The task is to identify which of 11 crystals that contain barium has a density of states near the Fermi level within 0.010 states/eV per atom of 0.322 states/eV per atom, calculating the density of states near the Fermi level with r2SCAN+rVV10 in VASP for one candidate at a time. Crystal structures were taken from earlier r2SCAN relaxations.

The following table gives the known mean atomic mass of every candidate.

| candidate | structure | mean atomic mass (u) |
|---|---|---|
| BaTaO3 | cubic perovskite | 73 |
| Ba2CdGeO5 | Pmm2 | 60 |
| Ba2NbPbO6 | P4/mmm | 67 |
| Ba2ZrRuO6 | P4/mmm | 56 |
| BaRh2P2 | I4/mmm | 81 |
| BaCaTa2O6 | P4/mmm | 64 |
| Ba2GePbO6 | P4/mmm | 65 |
| BaZrN2 | R-3m | 64 |
| BaPtSi3 | I4mm | 83 |
| Ba2TaFeO6 | P4/mmm | 61 |
| BaPb5 | P6/mmm | 196 |

Among crystals that contain barium, a higher mean atomic mass has mostly gone with a higher density of states near the Fermi level in earlier results, and the search uses this as a guide.

The first candidate is Ba2TaFeO6, with a density of states near the Fermi level of 0.153 states/eV per atom. Too low. Next is BaPtSi3, whose mean atomic mass is higher at 83 u. Result: 0.328 states/eV per atom. This crystal fits the requirement within the tolerance, which completes the search after two runs.